## Searching crystals that contain carbon for a wanted elastic constant C33

The goal is an elastic constant C33 of 364.17 GPa, within 20.00 GPa. The candidates are 9 crystals that contain carbon. We calculate them one after the other with PBE, using Quantum ESPRESSO. Earlier calculations give the formation energy of each candidate. The table lists them.

\begin{tabular}{lr}
\hline
candidate & formation energy (eV/atom) \\
\hline
LiAlC (P6\_3/mmc) & 0.0299 \\
Ge3C (P-4m2) & 0.5348 \\
SiC (P-6m2) & -0.0899 \\
Si4GeC5 (I-4m2) & -0.1339 \\
Nb3CN2 (P-6m2) & -0.8781 \\
Nb2MoCN2 (P-6m2) & -0.6524 \\
Si4SnC5 (I-4m2) & 0.0119 \\
SiC (R-3m) & 0.0636 \\
SiSnC2 (I-42d) & 0.2798 \\
\hline
\end{tabular}

Among crystals that contain carbon, the elastic constant C33 is mostly lower where the formation energy is higher. This is known from earlier results. We choose candidates with it in mind. The first candidate is LiAlC. The calculation gives 45.12 GPa. The value is below the target. So the next crystal should have a lower formation energy. Nb2MoCN2 has -0.6524 eV/atom, and it gives 711.03 GPa. A straight line through the last two results puts the target at a formation energy of about -0.2970 eV/atom. Of the crystals left, Si4GeC5 comes nearest, with -0.1339 eV/atom. It gives 364.81 GPa. The search ends here, after three runs. This is the crystal we looked for.